At which share of W replaced by Mo does the density of WN (WC type) reach 16.6 g/cm³, within 0.4 g/cm³? You answer this with LDA calculations in VASP 6.6.1. Only the settings 0, 25, 50, 75 and 100 % are available for runs.

Run one uses 100 % and returns 9.3 g/cm³. The first value is too low, and the setting behind it already lies at the edge of the range. The remaining candidates all lie on one side, and 75 % comes next. It yields 11.1 g/cm³.

Still short of the target, you push on to 25 %. The result is 14.7 g/cm³. The result approaches the target without reaching it, so 0 % comes next and gives 16.5 g/cm³. The run at 0 % gives 16.5 g/cm³, close enough to 16.6 g/cm³. You stop here after four runs.